We are looking for a crystal among 12 crystals of three elements whose minimum direct gap is 2.522 eV, to within 0.100 eV. Each candidate is calculated with AM05+U in VASP, one after the other.

For each candidate we already know the mean atomic mass, as shown below.

| candidate | structure | mean atomic mass (u) |
|---|---|---|
| ZrTiO4 | Cmmm | 34 |
| Li3NbS4 | P-43m | 30 |
| WMoO6 | P4/mmm | 47 |
| Hf3TiO8 | Cmmm | 59 |
| ZnGeO3 | Amm2 | 37 |
| Zn2CdS3 | P3m1 | 57 |
| Sr3CaO4 | Pm-3m | 46 |
| ZnSnO3 | Amm2 | 46 |
| ZnSiO3 | Amm2 | 28 |
| NaCoO2 | R-3m | 28 |
| Zn2CdTe3 | P3m1 | 104 |
| Mg2ZnO3 | P-3m1 | 27 |

A useful guide comes from earlier results for crystals of three elements: where the mean atomic mass is higher, the minimum direct gap is mostly smaller. The search begins with ZnGeO3, with a minimum direct gap of 1.738 eV. Since the value is too low, we picked Mg2ZnO3, which has a lower mean atomic mass of 27 u. The result is 3.727 eV. Drawing a straight line through the last two results, we expect the target at a mean atomic mass of roughly 33 u. ZrTiO4, with 34 u, is the nearest remaining candidate and gives 2.548 eV. This is within the tolerance, so this crystal is the one sought.